Using HSE06 in VASP, we calculate the band gap of GaInAsP (P3m1) at several settings of the share of Ga replaced by Al, looking for the one that gives 0.588 eV within 0.070 eV. Before these calculations, the crystal structures had been relaxed with a different method, PBE. Runs are available at 0, 33.3, 66.7 and 100 % and at no other settings.

A first calculation at 0 % yields 0.455 eV. The value from the first run, made at the end of the range, is too low. The remaining settings all lie on one side, so 33.3 % comes next. It yields 0.805 eV. No setting reaches the target within the tolerance. The target of 0.588 eV lies between the results for the neighbouring settings 0 % and 33.3 %, but neither result is close enough. The closest is 0 %, with 0.455 eV. A straight line between the two results reaches the target at about 13 %.